**Locating a crystal with a chosen volume per atom among crystals of space group P2_13**

Among 14 crystals of space group P2_13, we seek one whose volume per atom equals 14.74 Å³ within 0.40 Å³. The volume per atom is computed with r2SCAN in the unnamed plane-wave code, for a single candidate per run.

For every candidate, the mean atomic mass is known beforehand. It is given in the following table.

| candidate | mean atomic mass (u) |
|---|---|
| NiSi | 43.4 |
| MoSeO | 63.6 |
| PbSeO | 100.7 |
| RhGe | 87.8 |
| SnSO | 55.6 |
| PtSbAs | 130.6 |
| CoGe | 65.8 |
| OsSi | 109.2 |
| VGe | 61.8 |
| RuSi | 64.6 |
| LaRhSi | 90.0 |
| FeSi | 42.0 |
| RuTeSe | 102.5 |
| ZrSO | 46.4 |

Among crystals of space group P2_13, a higher mean atomic mass mostly goes with a larger volume per atom, as earlier results show. We use this to choose which candidate to calculate.

We start with RuTeSe and obtain a volume per atom of 20.00 Å³. The result is above the target. We therefore choose a candidate with a lower mean atomic mass, namely VGe (61.8 u), and obtain 14.19 Å³. A straight line through the last two results puts the target at a mean atomic mass of about 65.7 u. Of the remaining candidates, CoGe (65.8 u) comes nearest. It gives 12.01 Å³. CoGe does not follow the rule of thumb: its result lies further from the target. This shows that the mean atomic mass is not all that matters. The search continues. We are below the target and go to a higher mean atomic mass: the calculation for RhGe, with a mean atomic mass of 87.8 u, yields 14.76 Å³. Hence this crystal is the one we set out to find, and the search ends.